## Which of the crystals of space group Fm-3m has the required formation energy

Using Quantum ESPRESSO at the PBEsol level, we looked for a crystal among 10 crystals of space group Fm-3m whose formation energy is -1.8538 eV/atom, within 0.0700 eV/atom, one calculation at a time.

For all candidates the mean atomic mass is already available:

```
candidate	mean atomic mass (u)
Cs2LiInCl6	60
TaCo6W	90
Sr2ScRuO6	42
Na2TaBr6	78
Sr2TiSnO6	44
Ba2TaAlO6	58
Cs2VPbBr6	100
Ba2RuBiO6	68
La2TiZnO6	49
Cs2NaCoF6	46
```

Going by earlier results for crystals of space group Fm-3m, candidates with a higher mean atomic mass should mostly have a higher formation energy, so the choice is made on that basis.

1. Starting with Na2TaBr6, we obtain -1.2188 eV/atom.
2. Too high. A lower mean atomic mass should help, so Ba2RuBiO6 (68 u) comes next, giving -1.8714 eV/atom.

This crystal matches the target of -1.8538 eV/atom, and the search stops.